The question addressed here is which of 12 crystals that contain scandium reaches an electronic permittivity of 4.2, allowing a deviation of 0.1. Candidates were calculated singly with r2SCAN+D3(BJ) in the unnamed code. Structural relaxation was carried out beforehand with r2SCAN, and the resulting structures were used without further change. The band gap of each candidate is known from earlier calculations and is listed in the table below.

```
candidate	band gap (eV)
Y2ScAu3O6 (C2/m)	2.764
Sc2NbSbO8 (Cm)	3.794
ScAl2GaN4 (Pm)	3.724
Y2ScCu3O6 (C2/m)	2.733
Y2ScAg3O6 (C2/m)	2.742
ScAl3O6 (R-3)	5.601
LuY2ScO6 (Cm)	4.498
ScAl2InO6 (Cm)	4.009
YScO3 (Cm)	4.366
Y2ScGaN4 (Pm)	2.007
MgSc2GeO6 (P2_1/c)	5.018
ScInO3 (Cm)	3.066
```

In earlier results for crystals that contain scandium, crystals with a larger band gap have mostly shown a lower electronic permittivity. This observation is used to choose among the candidates.

Starting with Y2ScAg3O6, the result is 4.9. As the result exceeds the target, the search moves to a larger band gap. The next candidate, ScAl2GaN4 (3.724 eV), yields 5.1. With ScAl2GaN4, the result departed from the target despite the rule of thumb. Other factors besides the band gap evidently play a part, and the search goes on. The next candidate is MgSc2GeO6, selected for its larger band gap of 5.018 eV, since the previous value was too high. Its result is 4.2. Since the value is within the tolerance, this crystal is identified as the one sought, and no further candidates need to be examined.